Finding the biaxial strain in the (0001) plane that gives Ge2As2Te5 (P-3m1) a chosen strain normal to the plane

The question here is at which biaxial strain in the (0001) plane the strain normal to the plane of Ge2As2Te5 (P-3m1) reaches 2.410 %, within 0.200 %. We answer it with rev-vdW-DF2 calculations in VASP. The settings we can run are -2, -1, +1 and +2 %, and those are the only ones available to us.

Starting at -1 %, we get 1.122 %.

Here the physics tells us where to go: a crystal that is stretched in a plane usually gets thinner across it. Our value is too low, so we step to -2 % and get 2.279 %.

That is within the tolerance, and the search stops after two runs.